We ask at which pressure the volume per atom of SiGe (Cm) reaches 21.079 Å³, within 0.020 Å³, and answer this with PBEsol calculations in GPAW. It should be kept in mind that the calculations were restricted to 0, 0.5, 1 and 1.5 GPa.

The first run, at 0 GPa, gives 21.447 Å³. The current value is too high, and the physics offers a clear guide here: pressure lowers the volume per atom. Following this, the search turns to 1 GPa, where the value is 21.195 Å³. Fitting a straight line to the last two results gives an estimate of about 1.46 GPa. The nearest available choice is 1.5 GPa, where the calculation returns 21.073 Å³. The value falls within the tolerance, and the search stops here, having used three runs.

The runs discussed so far are gathered below, arranged in the sequence in which they were performed.

```
pressure (GPa)  volume per atom (Å³)
0                             21.447
1                             21.195
1.5                           21.073
```